Our goal is a formation energy of -0.774 eV/atom, within 0.030 eV/atom, and the candidates are 8 crystals of space group Cm. Each is calculated separately with LDA using VASP.

The mean nearest-neighbour distance of every candidate is already known from earlier calculations, as the following table shows.

| candidate | mean nearest-neighbour distance (Å) |
|---|---|
| Cs2Zn2Sb2SeS5 | 2.553 |
| In2SiGeO7 | 1.753 |
| Mo2SeS3 | 2.401 |
| GaInS3 | 2.378 |
| GaInTe3 | 2.733 |
| CrPdSeO | 2.059 |
| GaInSe3 | 2.515 |
| Al4Ni8Bi3Sb | 2.454 |

For crystals of space group Cm, earlier results suggest that the mean nearest-neighbour distance and the formation energy tend to rise together: a larger mean nearest-neighbour distance mostly comes with a higher formation energy. This guides the choice of candidates.

Our first calculation is for In2SiGeO7, and it returns a formation energy of -2.301 eV/atom.

Since the value lies below the target, we turn to a crystal with a larger mean nearest-neighbour distance, namely Al4Ni8Bi3Sb with 2.454 Å, and obtain -0.256 eV/atom.

The linear estimate based on the two most recent results is a mean nearest-neighbour distance of about 2.276 Å. GaInS3 comes closest among the remaining crystals, at 2.378 Å, and gives -0.653 eV/atom.

Being above the target, the result points toward a smaller mean nearest-neighbour distance, so we calculate CrPdSeO (2.059 Å) and find -0.757 eV/atom.

With that, the search is over, since this crystal matches the target within the tolerance after four runs.